**Searching crystals of space group P3m1 that contain platinum for a chosen maximum zone-centre phonon frequency without LO shift**

We ask which of 12 crystals of space group P3m1 that contain platinum has a maximum zone-centre phonon frequency without LO shift of 365.5 cm⁻¹, within 6.0 cm⁻¹. The maximum zone-centre phonon frequency without LO shift is calculated with PBEsol in the unnamed code, one candidate at a time. For each candidate, the table below lists the mean nearest-neighbour distance obtained in earlier calculations.

| candidate | mean nearest-neighbour distance (Å) |
|---|---|
| Pt2RhIr | 2.68 |
| Al3NiPt | 2.47 |
| AlCuPt | 2.54 |
| CuPtIrRu | 2.62 |
| Al2CuPt | 2.53 |
| AgPt2Ru | 2.69 |
| Al3CuPt | 2.48 |
| Ti2AlPt | 2.69 |
| Al6Ni2CuPt | 2.42 |
| Cu3AgPt2 | 2.59 |
| AlCuPt2 | 2.56 |
| TiAl2Pt | 2.68 |

Earlier results give a useful pointer here: among crystals of space group P3m1 that contain platinum, those with a larger mean nearest-neighbour distance tend, in most cases, to have a lower maximum zone-centre phonon frequency without LO shift.

Starting with Al3CuPt, we obtain a maximum zone-centre phonon frequency without LO shift of 374.8 cm⁻¹. Being above the target, this result leads us to Al2CuPt, which has a larger mean nearest-neighbour distance of 2.53 Å. The calculation returns 367.2 cm⁻¹. The search thus ends with this crystal, which matches the target of 365.5 cm⁻¹ within the tolerance. In total it took two runs.